A crystal with a target longitudinal speed of sound among crystals of space group P4/mmm that contain ruthenium

To find which of 12 crystals of space group P4/mmm that contain ruthenium reaches a longitudinal speed of sound of 6.30 km/s (within 0.05 km/s), I ran PET-OMAD-S in UPET on one candidate after another. Here is the mean nearest-neighbour distance for each candidate, taken from earlier calculations:

```json
[
  {"candidate": "Ti2RuMo", "mean nearest-neighbour distance (Å)": 2.6590},
  {"candidate": "TaAlRu2", "mean nearest-neighbour distance (Å)": 2.6435},
  {"candidate": "Ti2NbRu3", "mean nearest-neighbour distance (Å)": 2.6512},
  {"candidate": "TiRu6Mo", "mean nearest-neighbour distance (Å)": 2.6807},
  {"candidate": "Sc2CuRu", "mean nearest-neighbour distance (Å)": 2.7570},
  {"candidate": "Ti2Ru3Mo", "mean nearest-neighbour distance (Å)": 2.6155},
  {"candidate": "Al2CoRu", "mean nearest-neighbour distance (Å)": 2.5167},
  {"candidate": "Ti2TaRu3", "mean nearest-neighbour distance (Å)": 2.6562},
  {"candidate": "TaNbRu2", "mean nearest-neighbour distance (Å)": 2.6918},
  {"candidate": "TiTa4Ru5", "mean nearest-neighbour distance (Å)": 2.6908},
  {"candidate": "TiNbAl2Ru4", "mean nearest-neighbour distance (Å)": 2.6252},
  {"candidate": "Al2RhRu", "mean nearest-neighbour distance (Å)": 2.5629}
]
```

Among crystals of space group P4/mmm that contain ruthenium, a larger mean nearest-neighbour distance has mostly gone with a lower longitudinal speed of sound in earlier results. I relied on that when picking candidates. First I calculated Ti2RuMo and got 5.59 km/s. That is too low. The next candidate has a smaller mean nearest-neighbour distance. It is Al2RhRu, at 2.5629 Å, and it gives 6.46 km/s. With the value too high, the next candidate is Ti2Ru3Mo, with a larger mean nearest-neighbour distance (2.6155 Å). It yields 6.19 km/s. So the search ends without a result this time. Given what I've computed and the rule I followed, a mean nearest-neighbour distance between 2.5629 Å and 2.6155 Å is what I'd need, but there's no untried candidate left in that range. The value that came closest was that of Ti2Ru3Mo, 6.19 km/s, and that was after three runs.